We searched for the pressure that brought the volume per atom of LaIrGe3 (I4mm) to 19.65 Å³, within 0.05 Å³, using MACE-MPA-0 calculations performed with MACE 0.3.16. The grid of settings comprised 0, 2, 4 and 6 GPa only.

Starting at 6 GPa, we obtained 19.37 Å³.

The value obtained so far was too low. Since pressure lowers the volume per atom, the next run used 4 GPa, which gave 19.66 Å³. This was within the tolerance, and the search ended.